**What biaxial strain in the (001) plane gives TiWO5 (Pmn2_1) the wanted band gap**

Question: at which biaxial strain in the (001) plane does the band gap of TiWO5 (Pmn2_1) reach 1.63 eV, within 0.03 eV? I answer it with r2SCAN+D3(BJ) calculations in the unnamed code. The geometries come from an earlier relaxation with PBE. The settings available to me are -1.6, -0.8, 0, +0.8 and +1.6 %, and no others.

Starting point: −1.6 %, giving 1.23 eV. Result of the first run too low, and that run used the extreme setting at its end of the range. So I can only move one way. 0 % gives 1.50 eV. The linear estimate from the last two runs is about +0.77 %. Nearest setting available: +0.8 %. Result: 1.63 eV. That is inside the tolerance, and I need no further runs.